The goal is a density of states near the Fermi level of 0.601 states/eV per atom, within 0.010 states/eV per atom, among 16 crystals of space group C2/m that contain tungsten. The candidates are calculated one by one with PBEsol in VASP. From previous calculations we already know the mean nearest-neighbour distance of each candidate. These values are listed here.

```
candidate  mean nearest-neighbour distance (Å)
TaW6                                     2.730
Zr2Nb2ReW                                2.824
Zr2Ta2ReW                                2.819
Zr2Cr2ReW                                2.709
Zr2V2ReW                                 2.748
TiW6                                     2.705
HfNi4W                                   2.506
WMo3                                     2.716
ZrAl6W                                   2.699
FeNiW4B4                                 2.089
WN                                       2.069
Pt6WMo2                                  2.716
Ta2WMo2                                  2.733
WMo5                                     2.713
Ti2WSi6                                  2.614
TaW2Mo2                                  2.718
```

To pick candidates, we rely on what earlier results for crystals of space group C2/m that contain tungsten show: those with a larger mean nearest-neighbour distance mostly also have a higher density of states near the Fermi level.

1. For TiW6, the first candidate, the calculation yields 0.483 states/eV per atom.
2. Below target. The next choice is Zr2Nb2ReW, with a larger mean nearest-neighbour distance of 2.824 Å. Its result is 0.626 states/eV per atom.
3. Fitting a straight line through the two most recent results gives a mean nearest-neighbour distance of about 2.803 Å, and the nearest remaining candidate, Zr2Ta2ReW at 2.819 Å, yields 0.615 states/eV per atom.
4. That is too high, so a crystal with a smaller mean nearest-neighbour distance is next: Zr2V2ReW, whose mean nearest-neighbour distance is 2.748 Å. It gives 0.805 states/eV per atom.
5. With Zr2V2ReW the value moved the wrong way, so factors other than the mean nearest-neighbour distance must play a part. The search goes on. Because the result is too high, we choose Zr2Cr2ReW next, whose mean nearest-neighbour distance of 2.709 Å is smaller. Its value is 0.596 states/eV per atom.

This crystal therefore fulfils the search, which ends after five runs.